Among 15 crystals of space group Amm2 that contain ruthenium, one with a density of 9.693 g/cm³, within 0.300 g/cm³, is sought. Candidates are calculated one at a time with PBEsol in GPAW. The known mean atomic masses of the candidates are listed below.

```
candidate     mean atomic mass (u)
Pd5RuGe3                        95
Zr2VRu3Si3                      69
RuW3Mo2                        141
Zr2Ru3MoSi3                     74
BaSrRu2O6                       52
IrRu4W                         130
PtIrRuMo3                      129
TiNbAl3PtRu4                    82
Ni3Pd2RuSi3                     64
CuRuBC                          47
Ru2W3Mo                        142
Pd3Pt2RuSi3                     99
RuWO5                           52
Hf3CoRu2B3                      92
Ti4TaNbRu6                      89
```

Among crystals of space group Amm2 that contain ruthenium, a higher mean atomic mass mostly goes with a higher density, according to earlier results. The choice of candidate follows this.

Ni3Pd2RuSi3 comes first. Its density is 8.670 g/cm³.

The result is too low. Next is Zr2VRu3Si3, whose mean atomic mass is higher at 69 u, and it gives 7.714 g/cm³.

The result for Zr2VRu3Si3 moved away from the target, against the rule of thumb, so mean atomic mass is not all that counts. The search goes on. Since the value is too low, Ti4TaNbRu6 follows, with its higher mean atomic mass of 89 u. The result is 10.164 g/cm³.

By a straight line through the last two results, the target lies at a mean atomic mass of roughly 85 u. Next is TiNbAl3PtRu4 (82 u), with a result of 9.641 g/cm³.

This crystal is the one that was looked for, so the search ends here.